**Determination of the biaxial strain in the (001) plane that yields a prescribed minimum optical phonon frequency in TiSi (Cmmm)**

The biaxial strain in the (001) plane at which the minimum optical phonon frequency of TiSi (Cmmm) reaches 147.8 cm⁻¹, within 0.4 cm⁻¹, is sought here by calculations with r2SCAN in the unnamed plane-wave code. The settings considered here are restricted to 0, +0.75, +1.5 and +2.25 %.

Starting at +1.5 %, the calculation gives 142.4 cm⁻¹. The value is too low. To determine which way the setting should be changed, a further run is performed at +0.75 %, which gives 145.3 cm⁻¹. A straight line through the last two runs reaches the target at about +0.10 %. The nearest available setting, 0 %, gives 148.0 cm⁻¹. The result is therefore sufficiently close to the target of 147.8 cm⁻¹, and no further runs were needed.